Suppose we want a crystal with a band gap of 2.991 eV, give or take 0.100 eV, among 10 crystals that contain phosphorus. We calculate the band gap of the candidates one by one with vdW-DF-cx, using VASP. Before these calculations, the structures had been relaxed with another method, PBEsol.

Here are the candidates with their mean atomic mass, which is known in advance.

```
candidate         mean atomic mass (u)
Ta2NbPC2 (Pm)                    84.97
GaAlP2 (R3m)                     39.66
Ta2NbPN2 (Pm)                    85.63
Ta2NbPO2 (Pm)                    86.30
Rb2PNO6 (Pm)                     31.19
AlB2AsP2 (Imm2)                  30.91
GaSb3P4 (Cm)                     69.86
GaIn3P4 (Cm)                     67.26
Ga3AsP2 (Cmc2_1)                 57.67
Cs2PNO6 (Pm)                     40.68
```

To choose among the candidates, we relied on a trend seen in earlier results for crystals that contain phosphorus: a higher mean atomic mass mostly goes with a smaller band gap. First we calculate GaIn3P4, which gives 0.669 eV. That is too low. The next candidate should have a lower mean atomic mass, so we choose Rb2PNO6, with 31.19 u, and obtain 3.052 eV. With this result the crystal meets the requirement, and the search stops.